### Al3NiRu (I4mm): pressure required for a target lattice parameter a

We seek the pressure at which the lattice parameter a of Al3NiRu (I4mm) reaches 3.051 Å within 0.002 Å, using calculations with PET-OMat-S in UPET. Runs exist for 0, 2.5, 5 and 7.5 GPa and for no other setting.

Starting at 2.5 GPa, the result is 3.065 Å. Because pressure usually shortens the lattice parameters, a value that is too high calls for 7.5 GPa. This gives 3.037 Å. A straight line through the last two runs reaches the target at about 5.0 GPa. The nearest available setting, 5 GPa, gives 3.050 Å. The target of 3.051 Å is thus met within tolerance, after three runs.